Tuning the volume per atom of TaVMoO8 (Cm) by pressure

Goal: a volume per atom of 13.03 Å³ (within 0.03 Å³) for TaVMoO8 (Cm), reached by changing the pressure. Calculations were done with PBEsol in VASP 6.6.1. Calculations could be set up at 0, 2.5, 5, 7.5 and 10 GPa and at no other settings.

At 0 GPa, the first calculation gave 13.25 Å³. Because pressure lowers the volume per atom and the last result was too high, the next setting followed directly: 5 GPa. Its run gave 12.86 Å³. From a linear estimate through the last two runs, the target lay at about 2.8 GPa. We ran the nearest available setting, 2.5 GPa, and got 13.04 Å³. This was within the tolerance, so the search ended after three runs.